### Locating a target formation energy within a set of crystals that contain selenium

To find a crystal among 10 crystals that contain selenium with a formation energy of -0.54 eV/atom (within 0.04 eV/atom), candidates were calculated one after another at the PET-OMAD-S level using UPET.

The table below gives the known mean atomic mass for all candidates.

```
candidate          mean atomic mass (u)
BeSnPbSe3 (P3m1)                     95
ZnPb5SeS5 (P2)                      112
Pb6SeS5 (P-3m1)                     124
Mg3CdSe3S (R3m)                      57
CdSnPbSe3 (P3m1)                    113
Mg6Se5S (P-62m)                      48
MgZn3Se4 (Cc)                        67
Zn2Cd2TeSe3 (Cm)                     90
Ge5Te4Se (R3m)                       95
HgSnTeSe (P4/mmm)                   131
```

Among crystals that contain selenium, a higher mean atomic mass has mostly gone with a higher formation energy in earlier results, and the choice of candidates is guided by this. The search starts with HgSnTeSe, which yields a formation energy of -0.20 eV/atom. With the result above the target, we turned to ZnPb5SeS5, whose mean atomic mass of 112 u is lower, and found -0.48 eV/atom. The value lies above the target, and the next candidate, BeSnPbSe3, has a lower mean atomic mass of 95 u. It yields -0.37 eV/atom. The result for BeSnPbSe3 runs counter to the rule of thumb and lies further from the target, so the mean atomic mass does not settle the matter by itself. Being too high, this led us to a candidate with a lower mean atomic mass, namely Zn2Cd2TeSe3 (90 u), for which the calculation gives -0.52 eV/atom. Since this lies within the tolerance, this crystal is the one that was looked for, and four runs were needed in all.